The task is to find the share of Ga replaced by In that brings the mean nearest-neighbour distance of Al5Ga3Sb4As4 (Cm) to 2.525 Å, within 0.001 Å, with HSE06 calculations in the unnamed code. No settings other than 0, 33.3, 66.7 and 100 % were accessible to the calculations.

A first calculation at 100 % gives 2.550 Å. The first run, at the extreme end of the available settings, gives a value above the target, so only the settings on one side remain. The next is 33.3 %, which gives 2.533 Å. Drawn through the last two runs, a straight line meets the target at about 2 %. The next run is at 0 %, the nearest setting, and gives 2.525 Å. With this value inside the tolerance, no further runs are needed.